From a set of 10 films that contain aluminium, a crystal with an ionisation energy of 4.977 eV, within 0.080 eV, is to be found by successive AM05 calculations with SIESTA 5.4.2. The crystal structures were not relaxed in these calculations but taken from a prior relaxation with PBEsol. Values of the band gap from earlier calculations are given below for all candidates.

| candidate | crystal structure | film | band gap (eV) |
|---|---|---|---|
| Ga3AlN4(11-20) | P3m1 | 7.9 Å | 2.04 |
| AlGaInSb3(100) | Imm2 | 8.9 Å | 0.74 |
| AlGaIn3P5(010) | Cm | 4.0 Å | 1.94 |
| AlInP2(11-20) | R3m | 6.0 Å | 0.53 |
| AlAs(10-10) | wurtzite | 10.4 Å | 1.58 |
| LiAlH4(110) | P-43m | 8.5 Å | 3.59 |
| AlWN2(11-20) | P3m1 | 5.9 Å | 0.34 |
| AlGa2In2As5(11-20) | R3m | 4.1 Å | 1.73 |
| Al3GaO6(0001) | – | 9 Å, Ga at the surface | 4.09 |
| Al2GaIn2As5(11-20) | R3m | 8.3 Å | 1.16 |

The choice of candidates is guided by earlier results for films that contain aluminium, in which those with a larger band gap mostly show a higher ionisation energy. The search begins with Al3GaO6(0001), for which an ionisation energy of 6.348 eV is calculated. A smaller band gap is sought next because the value is too high, and AlGaIn3P5(010), with a band gap of 1.94 eV, gives 5.429 eV. From a straight line through the two most recent results, a band gap of about 0.88 eV is expected to meet the target. AlGaInSb3(100) (0.74 eV) comes closest among those left and gives 4.448 eV. A linear estimate from the last two results puts the target near a band gap of 1.39 eV. The nearest remaining candidate, AlAs(10-10), with 1.58 eV, yields 5.206 eV. The target is estimated at a band gap of about 1.33 eV by a straight line through the last two points, and Al2GaIn2As5(11-20), with 1.16 eV, is the closest remaining choice. It gives 4.991 eV. This crystal is therefore the one sought, and the search was ended after five runs.